We determine the strain along a shortest lattice vector under uniaxial stress at which the density of states near the Fermi level of ReWMo2S8 (single layer) reaches 0.240 states/eV per atom within 0.002 states/eV per atom, using r2SCAN calculations in VASP. Calculations are available only at the following settings: -2, -1, 0, +1 and +2 %.

The search starts at 0 %, giving 0.271 states/eV per atom. The result is above the target. A single run does not indicate the direction, so +2 % is tested next, giving 0.241 states/eV per atom. This lies within the tolerance, and the search ends.